The minimum direct gap of Al2O3 (R-3c) should come to 9.441 eV, within 0.060 eV. I search over the biaxial strain in the (0001) plane, with GLLB-SC in GPAW 26.7.0. I relaxed all crystal structures with PBEsol before these calculations. I have no settings other than 0, +0.8, +1.6 and +2.4 % to work with.

The first run, at 0 %, gives 9.562 eV. Since the first run sat at an extreme setting and gave too high a value, only one direction is left to search. The next run used +1.6 %. It gave 8.978 eV. The target lies between the results at 0 % and +1.6 %, so I try +0.8 %. It gives 9.267 eV. Neither 0 % nor +0.8 % is within the tolerance, although the target falls between their results. Closest: 0 %, giving 9.562 eV. Linear interpolation puts 9.441 eV at about +0.33 %.